This section determines, by calculation with r2SCAN+D3(BJ) in VASP, the share of Se replaced by Te that gives HfSe2 (CdI2 type) a density of 7.47 g/cm³ to within 0.02 g/cm³. At settings other than 0, 25, 50, 75 and 100 %, no runs could be done.

The search begins at 100 %, where the result is 7.82 g/cm³.

The value from the first run is too high, and that run used the extreme setting. Accordingly, the search continues on the one remaining side with 50 %, which gives 7.57 g/cm³.

A straight line through the last two runs reaches the target at about 30 %. The nearest available setting is 25 %, which gives 7.47 g/cm³.

This result is close enough to the target of 7.47 g/cm³, so the search stops here, after three runs in total.